## Mean nearest-neighbour distance of TiRu (CsCl type) as a function of pressure

The question addressed here is at which pressure the mean nearest-neighbour distance of TiRu (CsCl type) comes to 2.661 Å, allowing a deviation of 0.001 Å. Calculations with PBE, run in VASP, are used to answer it. Calculations in this data set can be run only at 0, 1.5, 3 and 4.5 GPa, and no intermediate settings are available.

A first calculation at 0 GPa returns 2.667 Å. The result up to here was too high. Given that pressure usually brings the atoms closer together, the appropriate next setting was 3 GPa, and it gave 2.655 Å.

A straight line through the last two runs reaches the target at about 1.5 GPa. The nearest available setting is 1.5 GPa, and the run there gives 2.661 Å. The result falls within the tolerance around the target 2.661 Å, which ended the search after three runs.